This search covers 12 crystals of three elements. The goal is a shear modulus of 21.07 GPa, within 2.00 GPa. Each candidate is calculated in turn with MACE-MPA-0 in MACE. The following values of the mean nearest-neighbour distance were calculated earlier. There is one per candidate.

```
candidate         mean nearest-neighbour distance (Å)
GaIn5As6 (Cm)                                    2.61
ScGaO3 (R32)                                     2.01
Ni2Si3Ge (Pn-3m)                                 2.40
Al3CuRu (I4mm)                                   2.57
Sn3Se2S (P-3m1)                                  2.98
Nb2MnSi6 (C222)                                  2.52
MgCdO2 (P3m1)                                    2.05
Zr3Ge4Sn (P-43m)                                 2.66
LuGaGe (P-6m2)                                   2.64
TaNbS8 (P422)                                    2.30
LiInTe2 (Fd-3m)                                  3.02
Cu3Ag3Pt (Cmcm)                                  2.67
```

Earlier results for crystals of three elements show a trend. Those with a larger mean nearest-neighbour distance mostly have a lower shear modulus. This trend guides the choice of candidates.

For Nb2MnSi6, the first candidate, the shear modulus is 129.43 GPa. The value is too high. The next crystal, LiInTe2, has a larger mean nearest-neighbour distance of 3.02 Å. The result is 17.12 GPa. From a straight line through the last two results, the mean nearest-neighbour distance should be about 3.00 Å. Sn3Se2S, with 2.98 Å, is the nearest one left. It gives 19.71 GPa. The result is within the tolerance of the target. This crystal is the answer, found after three runs.